This record addresses the following question: at which pressure does the lattice parameter c of YRu2Si2 (I4/mmm) reach 9.423 Å, within 0.010 Å? The answer is determined by calculations with PBEsol in the unnamed code. Results exist for the settings 0, 4, 8 and 12 GPa only. Intermediate settings were not computed.

The run at 0 GPa, the first of the series, gives 9.506 Å.

As pressure usually shortens the lattice parameters, and the value obtained so far was too high, the search continued with 4 GPa. The result was 9.418 Å.

The search therefore ends, having required two runs in total.

An interpolation between the runs places the exact value of 9.423 Å near 3.77 GPa.